We seek the biaxial strain in its plane at which the minimum direct gap of Sn2TeSe (single layer) reaches 0.667 eV within 0.020 eV, using calculations with LDA in FLEUR. Before the calculations, each structure was relaxed with HSE06. Runs exist for -2.4, -1.2, 0, +1.2 and +2.4 % and for no other setting.

We start at +2.4 %, which gives 0.750 eV. The value from the first run, made at an extreme setting, exceeds the target. The search therefore moves to the settings on one side, starting with +1.2 %, which gives 0.659 eV. This meets the target within tolerance, which ends the search.